Search over strain along [1-100] under uniaxial stress for ZnSiN2 (R-3m). Goal: volume per atom = 8.69 Å³ within 0.01 Å³. Runs: PBEsol, Quantum ESPRESSO. Runs are available only at -3, -1.5, 0, +1.5 and +3 %.

Initial setting 0 %, result 8.53 Å³. Because stretching a crystal usually gives it more volume, a value that is too low calls for a step toward +3 %. Run at +3 %: 8.69 Å³. The result is close enough to 8.69 Å³. Search ends.